Sought: a crystal, out of 11 crystals that contain indium, whose shear modulus is within 5.00 GPa of 140.07 GPa. Method: r2SCAN+D3(BJ). Program: the unnamed code. One candidate per run.

The candidates and their volume per atom, taken from earlier calculations:

```json
[
  {"candidate": "Sc3In2N5", "structure": "I4/mmm", "volume per atom (Å³)": 11.8},
  {"candidate": "GaInSb2", "structure": "P-4m2", "volume per atom (Å³)": 31.4},
  {"candidate": "ScInN2", "structure": "R-3m", "volume per atom (Å³)": 11.9},
  {"candidate": "Al3In3SbAs3P2", "structure": "P31m", "volume per atom (Å³)": 25.3},
  {"candidate": "Al3Ga2InN6", "structure": "P31m", "volume per atom (Å³)": 11.4},
  {"candidate": "Sc3Ga2InN6", "structure": "R3", "volume per atom (Å³)": 13.3},
  {"candidate": "AgInTe2", "structure": "I-42d", "volume per atom (Å³)": 33.5},
  {"candidate": "Sc2AlInN4", "structure": "Cm", "volume per atom (Å³)": 10.8},
  {"candidate": "GaInGe2Te6", "structure": "P312", "volume per atom (Å³)": 31.0},
  {"candidate": "AlInSbAs", "structure": "P3m1", "volume per atom (Å³)": 28.5},
  {"candidate": "In4Se3S", "structure": "P3m1", "volume per atom (Å³)": 28.9}
]
```

Among crystals that contain indium, a larger volume per atom mostly goes with a lower shear modulus, according to earlier results. The choice of the next candidate follows this trend.

The first candidate is In4Se3S. Its shear modulus comes out as 15.25 GPa. The result is too low. Sc2AlInN4, with a smaller volume per atom of 10.8 Å³, follows and gives 144.30 GPa. With a deviation from 140.07 GPa inside the tolerance, this crystal is the one sought.